## Search among crystals that contain selenium for a chosen formation energy

This entry searches 12 crystals that contain selenium for a formation energy of -0.2015 eV/atom, within 0.0200 eV/atom. Each candidate is calculated in turn with PBE in VASP. Each candidate is listed below with its mean atomic mass, which is already known.

| candidate | structure | mean atomic mass (u) |
|---|---|---|
| TlFe3Se3 | P6_3/m | 87 |
| In6Se7 | P2_1/m | 96 |
| SrAgHSe | P4/nmm | 69 |
| In2Sb2Te5Se | Cm | 119 |
| HgPbTeSe | P3m1 | 154 |
| Al2Se3 | Cc | 58 |
| MgHgTeSe | P3m1 | 108 |
| K2Au2GeSe4 | Fddd | 96 |
| W2MoSe9 | Cmmm | 98 |
| MgIn2Se4 | spinel | 81 |
| Cd2SeS | Pmn2_1 | 84 |
| ZnAg2SiSe4 | P1 | 78 |

Among crystals that contain selenium, those with a higher mean atomic mass mostly have a higher formation energy. The search uses this as a guide.

The search starts with MgIn2Se4. The result is -0.7095 eV/atom. The result is below the target. The next candidate should have a higher mean atomic mass. In2Sb2Te5Se, at 119 u, gives -0.2036 eV/atom. That is close enough to -0.2015 eV/atom. This crystal is the one looked for.